The question considered here is which biaxial strain in the (001) plane gives InAlSb2 (P-4m2) a maximum zone-centre phonon frequency without LO shift of 321.41 cm⁻¹, to within 0.60 cm⁻¹. It is answered with LDA calculations carried out in SIESTA. The set of settings at which calculations were possible is limited to -2.25, -1.5, -0.75 and 0 %.

Calculated at 0 %, the value is 317.36 cm⁻¹. A value that is too low at an extreme setting leaves only one direction open. Accordingly, -0.75 % was examined next, and it gave 321.29 cm⁻¹. The result is therefore within the tolerance, and the search concludes.